# Picking a crystal by its elastic constant C11 from crystals that contain aluminium

Among 13 crystals that contain aluminium, which reaches an elastic constant C11 of 209.72 GPa to within 10.00 GPa? Unnamed-code calculations with r2SCAN+D3(BJ)-ATM, one candidate at a time, will tell.

Earlier calculations give the following formation energies for the candidates.

| candidate | formation energy (eV/atom) |
|---|---|
| AlBPN (P3m1) | -0.894 |
| Al3Sb2As (P3m1) | -0.314 |
| Al2PN (R3m) | -0.811 |
| La2YAl3O9 (P-3m1) | -3.627 |
| Ba2NbAlO6 (P4/mmm) | -3.212 |
| Ba2TaAlO6 (P4/mmm) | -3.288 |
| Al3AsP2 (P3m1) | -0.684 |
| TiAl2Ag (P4/mmm) | -0.268 |
| AlGa2As2P (P3m1) | -0.519 |
| Al2O3 (R-3c) | -3.345 |
| ScAlO3 (R3c) | -3.576 |
| Ba2AlSbO6 (P4/mmm) | -2.701 |
| Al2InSbP2 (P3m1) | -0.414 |

The formation energy serves as a guide here, since earlier results for crystals that contain aluminium show that a higher formation energy mostly comes with a lower elastic constant C11. The first candidate is Al3AsP2, with an elastic constant C11 of 163.12 GPa. Below the target. Next is Al2PN, whose formation energy is lower at -0.811 eV/atom, with a result of 217.77 GPa. This crystal matches the target value 209.72 GPa, so the search stops after two runs.